Target: a density of 4.920 g/cm³ for LaCo3B4O12 (R32), within 0.009 g/cm³, set by biaxial strain in the (0001) plane. Runs use PBEsol in VASP. Settings other than 0, +1, +2 and +3 % are not available.

The search begins at 0 %, giving 4.987 g/cm³. Because stretching a crystal usually lowers its density, a value that is too high calls for a move to +2 %. That setting gives 4.902 g/cm³. The target lies between the results at 0 % and +2 %, so the next run is at +1 %, between them. It gives 4.945 g/cm³. No setting meets the tolerance. The target 4.920 g/cm³ lies between the results for +1 % and +2 %, but neither is close enough. The nearest is +2 %, with 4.902 g/cm³. Linear interpolation reaches the target at about +1.6 %.